Find one of 12 crystals of four elements whose band gap is 4.28 eV, within 0.10 eV. You compute the candidates one after another using AM05 in VASP 6.6.1. A separate r2SCAN relaxation fixed the crystal structures before this step.

The table gives the mean atomic mass, already known, for every candidate.

| candidate | structure | mean atomic mass (u) |
|---|---|---|
| ZrTiNb2Si4 | Pmm2 | 55 |
| LaYV2O8 | I-4 | 38 |
| Co2Ni2SiGe3 | Pm | 60 |
| In5AsP3N | Imm2 | 76 |
| ZrHfSn2O6 | P4/mmm | 60 |
| SrTiAl2O6 | I-42m | 29 |
| ZrHf2SnS8 | I-42m | 69 |
| CaZnSi2O6 | C2/c | 26 |
| La2YAlO6 | P4/mmm | 49 |
| Al3Ga3In2As8 | C2 | 70 |
| NiPtSiGe | Pmn2_1 | 89 |
| ZrHfTi2N4 | C2/m | 53 |

Among crystals of four elements, those with a higher mean atomic mass mostly have a smaller band gap in earlier results, and this guides our choice.

You start with In5AsP3N, which gives 0.00 eV. The value is too low. Next is CaZnSi2O6, whose mean atomic mass of 26 u is lower, and the result is 4.29 eV. The value is close enough to 4.28 eV, so this crystal is the answer.